Matching a wanted work function within films that contain aluminium

The aim here is to find, among 10 films that contain aluminium, one with a work function of 4.37 eV to within 0.03 eV. Each candidate gets its own PBE calculation in VASP 6.6.1, one after the other.

From previous calculations we know the mean nearest-neighbour distance for every candidate. Here they are:

```
candidate         crystal structure                     film  mean nearest-neighbour distance (Å)
AlCu(001)                      C2/m                    4.3 Å                               2.4405
AlAg(11-20)                 WC type                    8.9 Å                               2.7187
Al2Cu(100)                   I4/mcm                    9.1 Å                               2.4929
Al4In(110)                   I4/mmm                    8.5 Å                               2.9088
TaAl3(100)                   I4/mmm                    9.7 Å                               2.7160
Al2NiPt(100)                 Pmn2_1                    4.1 Å                               2.4874
Al4P2S2O(11-20)                   –    8 Å, O at the surface                               2.1934
Al2Tl3(0001)                      –  14 Å, Al at the surface                               3.1659
AlCo3Ni2Ir2(100)                  –  10 Å, Al at the surface                               2.4719
TaAlRu2(110)                      –   8 Å, Ta at the surface                               2.6011
```

Among films that contain aluminium, a larger mean nearest-neighbour distance has mostly gone with a smaller work function in earlier results, so that is our guide here. The first candidate is AlCu(001), and it gives 4.52 eV. The value is too high, so we went for TaAlRu2(110), which has a larger mean nearest-neighbour distance of 2.6011 Å. It gives 4.94 eV. Contrary to the rule of thumb, TaAlRu2(110) took us further from the target. Clearly the mean nearest-neighbour distance doesn't decide everything, and the search goes on. To bring the value down to the target, we chose a crystal with a larger mean nearest-neighbour distance, namely Al2Tl3(0001) at 3.1659 Å. The result is 3.99 eV. Going by a linear estimate from the last two results, the target lies at a mean nearest-neighbour distance of about 2.9400 Å. The best match left is Al4In(110) at 2.9088 Å, giving 4.13 eV. To bring the value up to the target, we chose a crystal with a smaller mean nearest-neighbour distance, namely TaAl3(100) at 2.7160 Å. The result is 4.37 eV. This is the one we were looking for, found after five runs.